**Films that contain lead: screening by surface energy**

This entry searches 13 films that contain lead for a surface energy of 0.41 J/m² within 0.02 J/m². Each candidate is calculated in turn with PET-OMAD-S in UPET.

The table lists the mean nearest-neighbour distance of every candidate, taken from earlier calculations.

| candidate | crystal structure | film | mean nearest-neighbour distance (Å) |
|---|---|---|---|
| Ti4HgPbC2(11-20) | P-6m2 | 4.7 Å | 2.253 |
| Pb5Te2Se2S(010) | R3m | 8.8 Å | 2.862 |
| Pb2TeSe(11-20) | R-3m | 8.9 Å | 2.910 |
| Pb4TeSeS2(11-20) | R3m | 11.0 Å | 2.796 |
| TaPbSe2(11-20) | P-6m2 | 6.8 Å | 2.627 |
| Ge2Sn3Pb(010) | Imm2 | 20.1 Å | 2.709 |
| Li4Ag2PbBi(11-20) | R3m | 11.8 Å | 2.758 |
| Ge2SnPb(11-20) | R3m | 4.5 Å | 2.670 |
| GePb(110) | zinc blende | 6.8 Å | 2.772 |
| Pb2SeS(110) | P4mm | 15.3 Å | 2.852 |
| ZnCu2PbS4(100) | I-4 | 11.1 Å | 2.262 |
| RhPb2(101) | I4/mcm | 4.4 Å | 2.743 |
| CdPbTeSe(11-20) | R3m | 6.4 Å | 2.739 |

In earlier results for films that contain lead, those whose mean nearest-neighbour distance is larger mostly have a lower surface energy. The selection follows this rule, restricted to films that contain lead.

Starting with Pb2SeS(110), the calculated surface energy is 0.24 J/m². The result falls short of the target. Next is GePb(110), whose mean nearest-neighbour distance is smaller at 2.772 Å, and it gives 0.55 J/m². By linear estimate from the last two results, the target lies near a mean nearest-neighbour distance of 2.808 Å. The closest remaining candidate, Pb4TeSeS2(11-20) at 2.796 Å, gives 0.46 J/m². No untried candidate has a mean nearest-neighbour distance between 2.796 Å and 2.852 Å, the interval indicated by the search rule and the results obtained. The search stopped after three runs. Closest value: 0.46 J/m², for Pb4TeSeS2(11-20).